The target is a minimum direct gap of 0.655 eV for InSe (P-6m2), within 0.020 eV. To find the biaxial strain in the (0001) plane that gives it, runs with LDA in CP2K 2026.2 were made. Runs are restricted to -2.4, -1.6, -0.8 and 0 %, and no intermediate settings can be computed.

A first run at 0 % results in 0.189 eV. Because the opening run already used the outermost setting and came out too low, the search could move in one direction only. The next run used −1.6 %, with the result 0.504 eV. A straight line through the last two runs reaches the target at about −2.37 %. The nearest available setting is −2.4 %, which gives 0.661 eV. The target of 0.655 eV is met within the tolerance, and no further runs are needed.